## Finding the share of S replaced by Se that gives Cd2TeS (P3m1) the lattice parameter a I want

To find the share of S replaced by Se at which Cd2TeS (P3m1) has a lattice parameter a of 4.406 Å (within 0.005 Å), I ran a series of PBEsol calculations with Quantum ESPRESSO 7.5. Runs are only possible at 0, 25, 50, 75 and 100 %, so the answer has to come from one of those settings.

Starting at 25 %, the calculation yields 4.380 Å. That is lower than wanted. To find out in which direction to move, a second run was done at 75 %, with the result 4.428 Å. A linear estimate from the last two results points to roughly 52 %. Running at 50 %, the nearest setting to that, gives 4.406 Å. This is close enough to the target of 4.406 Å, and the search ends after three runs.